At which strain along [0001] under uniaxial stress does the effective hole mass of HfSiC2 (P3m1) reach 1.164 mₑ, within 0.070 mₑ? Calculations with PBE in SIESTA answer this. These calculations start from structures that had been relaxed with PBEsol, not with the method used for the values themselves. Calculations are available only at the following settings: -2, -1, 0, +1 and +2 %.

Our starting point is +1 %, which gives 0.680 mₑ.

The value is too low. Since one run cannot tell us in which direction to move, we try a second setting, 0 %, and obtain 0.872 mₑ.

The change was in the right direction but not large enough. So we move further, to -2 %, which gives 1.976 mₑ.

The results at -2 % and 0 % enclose the target. We therefore run at -1 %, in between, and get 1.196 mₑ.

The search therefore ends after four runs, since the result is within the tolerance.

For exactly 1.164 mₑ, interpolation between the runs gives about -0.90 %.